The aim is to find the pressure at which the density of VMoN2 (P4/mmm) reaches 7.906 g/cm³, within 0.010 g/cm³. Calculations with PBEsol in Quantum ESPRESSO 7.5 are used. The available settings are limited to 0, 3, 6 and 9 GPa.

A first run at 0 GPa gives 7.839 g/cm³. The value so far is too low. Since pressure raises the density, the next setting is 6 GPa, which gives 7.976 g/cm³. A straight line through the last two runs reaches the target at about 2.9 GPa. The nearest available setting, 3 GPa, gives 7.909 g/cm³. The result meets the target of 7.906 g/cm³ within tolerance, so the search stops here, after three runs.